The task is to identify, among 10 crystals of space group C222 that contain oxygen, one with a longitudinal speed of sound of 6.41 km/s within 0.10 km/s. Calculations with MACE-MPA-0 in MACE 0.3.16 are carried out for one candidate at a time.

The mean atomic mass of each candidate is already known and is listed in the following table.

```
candidate  mean atomic mass (u)
HfTaGe2O8                 52.72
TaNbCr2O8                 42.15
ZrGe2SnO8                 40.27
Ti2NbO6                   31.63
ZrHfGe2O8                 45.25
Hf2TiWO8                  59.72
Sn9Pb3O16                 69.50
ZrHfMo2O8                 49.13
ZrHfNb2O8                 48.63
Ge3Sn9O16                 55.08
```

The choice among the candidates draws on earlier results for crystals of space group C222 that contain oxygen, in which those with a higher mean atomic mass mostly have a lower longitudinal speed of sound. The search started from Hf2TiWO8, for which the calculated longitudinal speed of sound is 5.41 km/s. Because the result is too low, a candidate with a lower mean atomic mass followed, namely ZrHfMo2O8 with 49.13 u. The calculated value is 6.00 km/s. Joining the last two results by a straight line gives a mean atomic mass of about 41.77 u for the target. Among those left, TaNbCr2O8 (42.15 u) is nearest, and its result was 6.78 km/s. The last two results, taken on a straight line, point to a mean atomic mass of approximately 45.46 u. This is best matched among the remaining crystals by ZrHfGe2O8, with 45.25 u. The result was 6.46 km/s. The result matches the target of 6.41 km/s, so this is the crystal that was looked for.